Wanted is the thickness of a film with (110) faces at which the density of states near the Fermi level of RuO2 (rutile) comes to 0.494 states/eV per atom, give or take 0.006 states/eV per atom. The answer comes from calculations with HSE06 in the unnamed code. Before these calculations, all crystal structures had been relaxed with r2SCAN. The available settings are limited to 6.3, 9.5, 12.6 and 15.8 Å.

At 12.6 Å, the first calculation gives 0.412 states/eV per atom.

This is below the target. To learn which way to go, a second run is made at 9.5 Å. It gives 0.461 states/eV per atom.

The value moved the right way but is still short of the target. Going on to 6.3 Å gives 0.496 states/eV per atom.

The result is close enough to the target. No further runs are needed.

All runs are listed below in the order they were made.

<table>
<tr><th>thickness (Å)</th><th>DOS within 0.2 eV of the Fermi level (states/eV per atom)</th></tr>
<tr><td>12.6</td><td>0.412</td></tr>
<tr><td>9.5</td><td>0.461</td></tr>
<tr><td>6.3</td><td>0.496</td></tr>
</table>